## Finding a wanted band gap among crystals of three elements

Which of 10 crystals of three elements has a band gap of 6.6 eV, within 0.2 eV? Each candidate is calculated in turn. The calculations use HSE06@PBE in GPAW 26.7.0. The structures used here come from an earlier relaxation with PBEsol.

The table below gives the known mean atomic mass of each candidate.

```
candidate,structure,mean atomic mass (u)
NbBiO4,Cmmm,61.0
Rb3Au3Sb2,R-3m,136.4
NbAlO4,C2/c,30.6
Cs2SnF6,Fm-3m,55.4
Cs2ZnCl4,P2_1/m,67.6
Cd3HgTe4,Pm,131.0
Li3ClO,Pm-3m,14.5
YH2F,P6/mmm,27.5
Mg2Zn3Te5,Imm2,88.3
Al4Sb3P,P-4m2,63.0
```

The candidates are crystals of three elements. For such crystals of three elements, earlier results link a higher mean atomic mass with a smaller band gap in most cases. The choice relies on this link.

The search starts with Cd3HgTe4. The result is 1.1 eV. That is too low. The next candidate has a lower mean atomic mass. It is YH2F, with a mean atomic mass of 27.5 u. It gives 2.3 eV. This lies below the target. The search moves to a lower mean atomic mass. The candidate is Li3ClO (14.5 u), and it gives 6.5 eV. This is the crystal sought. The search is complete.